Out of 14 crystals that contain zinc, which one comes to a band gap of 5.01 eV, within 0.10 eV? We check the candidates one after another with r2SCAN in VASP.

Here is the known mean atomic mass for each candidate:

| candidate | mean atomic mass (u) |
|---|---|
| Mg3Zn2CdTe6 (Cm) | 90.14 |
| Zn3Cd2Se4S (R3m) | 76.89 |
| ZnCdSn6Te8 (I4/mmm) | 119.43 |
| KZn2 (cubic Laves) | 56.62 |
| CaZnSi2O6 (C2/c) | 25.76 |
| ZnHgSe2 (R3m) | 105.98 |
| MgZn3Ag2 (Cmcm) | 72.70 |
| CsZnAs3O6 (R3) | 47.19 |
| MgZnTe2 (R-3m) | 86.22 |
| ZnCd2SeS2 (P3m1) | 72.22 |
| ZnBeS2 (I-42d) | 34.63 |
| Na4ZnCdS4 (I222) | 39.80 |
| Zn3TeSeS (Imm2) | 72.46 |
| Zn2CdO3 (I-4m2) | 48.53 |

Earlier results for crystals that contain zinc offer a useful guide: those with a higher mean atomic mass mostly have a smaller band gap.

First up is Zn3TeSeS, and its band gap is 1.61 eV.

Since the value falls short, we look for a lower mean atomic mass and choose CaZnSi2O6, with 25.76 u. Its result is 4.97 eV.

This is the crystal we were looking for.